Calculations with SevenNet-l3i5 in SevenNet are used to find which of 12 crystals of space group P6_3mc reaches a density of 3.184 g/cm³, within 0.300 g/cm³. We go through the candidates one by one. The mean atomic mass is already known for every candidate. It is listed below.

```
candidate,mean atomic mass (u)
CrRuCN,44.77
Ga2InP3,57.86
AlPO4,20.33
MoC,53.98
Zn3SeS2,56.54
HfNbAlC,77.60
MgZnSe2,61.91
SiSnC2,42.70
Mg2Zr3O8,34.64
AlNO4,17.50
ZrHfVRe3,146.55
Sc2BN3,23.79
```

We can make use of earlier results for crystals of space group P6_3mc. In those, the mean atomic mass and the density mostly rise together, so a higher mean atomic mass points to a higher density.

We start the search with MoC and obtain 7.352 g/cm³. That is too high, so next we pick a crystal with a lower mean atomic mass: AlNO4, at 17.50 u. It gives 1.895 g/cm³. Drawing a straight line through the last two results, we expect the target near a mean atomic mass of 26.12 u. The closest remaining candidate is Sc2BN3 at 23.79 u, and it gives 3.353 g/cm³. That value is near enough to the target, and we stop here with this crystal.